Finding a crystal with a chosen maximum zone-centre phonon frequency without LO shift among crystals that contain magnesium

This search covers 12 crystals that contain magnesium. The goal is a maximum zone-centre phonon frequency without LO shift of 784.19 cm⁻¹, within 20.00 cm⁻¹. Candidates are calculated one at a time with LDA in VASP.

The table below lists the candidates with their known mean atomic mass.

| candidate | mean atomic mass (u) |
|---|---|
| MgZrAlIr (F-43m) | 83.68 |
| MgZnO2 (P-4m2) | 30.42 |
| Mg2CdCu (Heusler) | 56.14 |
| MgSc3O (Pm-3m) | 35.03 |
| MgZn2Se3 (P3m1) | 65.33 |
| Mg2VO4 (spinel) | 23.36 |
| MgZrO3 (P4mm) | 32.71 |
| Na2MgZn (P6_3/mmc) | 33.92 |
| Mg4TeSe2S (Amm2) | 51.85 |
| Na2MgHg (P6_3/mmc) | 67.72 |
| Mg6ZnCdO8 (Cmmm) | 28.23 |
| BaMg2Bi2 (P-3m1) | 120.78 |

Earlier results for crystals that contain magnesium show a trend. Those with a higher mean atomic mass mostly have a lower maximum zone-centre phonon frequency without LO shift. We use this to choose the next candidate.

The first calculation is for Na2MgHg. It gives 211.09 cm⁻¹. Too low. We move to a lower mean atomic mass and choose Mg2VO4 (23.36 u). The result is 780.30 cm⁻¹. The tolerance is met. We have found the crystal we were looking for.